Target: a mean nearest-neighbour distance of 2.515 Å ± 0.001 Å for Ge4Se3S (Pmc2_1). Setting varied: strain along [100] under uniaxial stress. Method: rev-vdW-DF2, run in VASP 6.6.1. The accessible settings are limited to -3, -2, -1 and 0 %.

First run: -2 %, giving 2.521 Å.

So far the value is too high, and stretching a crystal usually moves its atoms apart. Hence the next run uses -3 %. Result: 2.515 Å. This lies within the tolerance of the target, so no further run is needed. Total: two runs.